Using r2SCAN in the unnamed plane-wave code, I searched 10 crystals of four elements for a formation energy of −0.47 eV/atom, within 0.09 eV/atom, one calculation at a time. The mean atomic mass is already known for all candidates, as listed here:

| candidate | mean atomic mass (u) |
|---|---|
| TiTaSi2Ge2 (F222) | 71.7 |
| BaAuSi2Ge (I4mm) | 92.6 |
| SnPb4Te2S3 (I4mm) | 129.9 |
| MgZnSn2O6 (R3) | 42.3 |
| Ba2ZrTiO6 (P4/mmm) | 51.0 |
| Co3NiCu8Ag4 (P3m1) | 73.5 |
| ZrTiTa2W2 (Pmma) | 144.8 |
| Be3CdTe2S2 (R3m) | 57.3 |
| Lu2YAlN4 (R3m) | 65.2 |
| Zn3Cd2Se2S3 (Cm) | 67.5 |

For crystals of four elements, earlier results show a clear tendency: a higher mean atomic mass mostly comes with a higher formation energy. I let this guide the choice.

First up is Be3CdTe2S2, with a formation energy of −0.65 eV/atom. The value is too low, so the next candidate has a higher mean atomic mass: Lu2YAlN4, at 65.2 u, giving −1.74 eV/atom. That step with Lu2YAlN4 took me further from the target, which shows that the mean atomic mass is not everything. The search goes on. Falling short of the target, I turned to a crystal with a higher mean atomic mass, BaAuSi2Ge at 92.6 u. It gives −0.40 eV/atom. With this, the search is over: this crystal is the one I was after.